I wanted the pressure at which LiScF4 (R-3m) has a lattice parameter a of 3.72 Å, to within 0.01 Å. To find it, I ran PBE in Quantum ESPRESSO. I have 0, 2.5, 5 and 7.5 GPa to choose from when setting up runs, and nothing in between.

Starting at 5 GPa, I get 3.67 Å. The result so far is too low. Since pressure usually shortens the lattice parameters, I moved to 2.5 GPa, which gives 3.69 Å. A straight line through the last two runs reaches the target at about -1.3 GPa. The nearest setting available is 0 GPa, which gives 3.72 Å. The target of 3.72 Å is met within the tolerance, and the search stops.